For AsP (R3m), the share of P replaced by Sb giving a mean nearest-neighbour distance of 2.4855 Å (within 0.0090 Å) is determined by PBEsol calculations in GPAW. Calculations are available only at 0, 25, 50, 75 and 100 %.

At 75 %, the first run yields 2.5637 Å. Since the value is too high and one point gives no direction, 25 % is tried next, giving 2.4662 Å. The target lies between the results at 25 % and 75 %, so 50 % is tried next. It gives 2.4882 Å. With the target of 2.4855 Å met within tolerance, no further run is needed. The search took three runs.